**Exercise: tuning the volume per atom of CaTiO3 (I4/mcm) through the strain along [100] under uniaxial stress**

Exercise: find the strain along [100] under uniaxial stress for which the volume per atom of CaTiO3 (I4/mcm) equals 11.166 Å³ to within 0.007 Å³. We use PBEsol, as implemented in SIESTA. The allowed settings are 0, +0.75, +1.5 and +2.25 %, and no others.

Start with a run at 0 %. This gives 11.077 Å³. Physics helps here: stretching a crystal usually gives it more volume. The current value is too low. So we move to +1.5 %. Its result is 11.166 Å³. This lies within the tolerance, so we are done.